Search over share of Sn replaced by Ti for a target density of SnO2 (Pa-3)

Calculations with PBEsol in VASP were used to find at which share of Sn replaced by Ti the density of SnO2 (Pa-3) came to 7.415 g/cm³, within 0.100 g/cm³. Only 0, 25, 50, 75 and 100 % were available as settings for the runs.

The starting point was 100 %, where the value came out as 4.654 g/cm³. Because the first run had already used an extreme setting and its value was too low, the search could only move in one direction. The next run used 75 %, which gave 5.457 g/cm³. A linear estimate from the last two runs put the target at about 14 %, so the next run was at 25 %, the closest setting available. It gave 6.856 g/cm³. From the last two runs, a linear estimate placed the target near 5 %. The closest setting that could be used was 0 %, where the value was 7.470 g/cm³. The result matched the target of 7.415 g/cm³ within the tolerance, and no further runs were made.